Aim: a crystal among 9 crystals of three elements with a longitudinal speed of sound of 8.36 km/s, within 0.10 km/s. Method: PET-MAD-S 1.6 in UPET 0.3.1, one candidate at a time.

The candidates and their known mean atomic masses:

<table>
<tr><th>candidate</th><th>mean atomic mass (u)</th></tr>
<tr><td>WMo5N6 (C2/m)</td><td>62.30</td></tr>
<tr><td>Ba2SrS3 (Immm)</td><td>76.41</td></tr>
<tr><td>Al2CuAg (Imm2)</td><td>56.34</td></tr>
<tr><td>GaInSb2 (R-3m)</td><td>107.02</td></tr>
<tr><td>Al5Sb3P2 (R3m)</td><td>56.21</td></tr>
<tr><td>TaNbGe4 (F222)</td><td>94.06</td></tr>
<tr><td>CuInS2 (Pmn2_1)</td><td>60.62</td></tr>
<tr><td>Cd2SeS (R-3m)</td><td>83.96</td></tr>
<tr><td>Al6P5N (P31m)</td><td>27.56</td></tr>
</table>

For crystals of three elements, earlier results show the mean atomic mass and the longitudinal speed of sound mostly moving in opposite directions: a higher mean atomic mass, a lower longitudinal speed of sound. I choose the candidates with this in mind. The first candidate is TaNbGe4, which gives 5.28 km/s. The last value is too low. I continue with Al5Sb3P2, whose mean atomic mass of 56.21 u is lower, and get 5.32 km/s. The value is below the target. I move to Al6P5N, whose mean atomic mass is lower (27.56 u), and obtain 8.31 km/s. With this crystal the target is met, and I end the search after three runs.